Choosing the biaxial strain in the (001) plane for MgZnS2 (P-4m2) to reach a set minimum optical phonon frequency

The target is a minimum optical phonon frequency of 109.1 cm⁻¹ for MgZnS2 (P-4m2), to within 0.6 cm⁻¹. Runs with HSE06 in VASP at different values of the biaxial strain in the (001) plane are used to locate it. The available settings for this search are -0.75, 0, +0.75 and +1.5 %, so the answer has to be taken from these alone.

A first calculation at 0 % gives a value of 105.1 cm⁻¹. This is too low, and a single run does not show which way to go. A second run at +0.75 % gives 109.1 cm⁻¹. The result is close enough to the target of 109.1 cm⁻¹, and the search stops after two runs.